Finding the share of As replaced by P at which AlAs (wurtzite) attains a chosen volume per atom

At what share of As replaced by P does AlAs (wurtzite) reach a volume per atom of 20.817 Å³, within 0.100 Å³? I addressed this with a series of SevenNet-l3i5 calculations in SevenNet. Calculations can be carried out only at the following settings: 0, 12.5, 50, 87.5 and 100 %.

The initial calculation at 87.5 % resulted in 21.140 Å³. With the result above the target and no direction yet known, I tried 50 % next, which gave 22.033 Å³. The change was in the wrong direction. Switching to 100 %, on the other side, gave 20.862 Å³. The result agrees with the target within the tolerance, and the search was complete after three runs.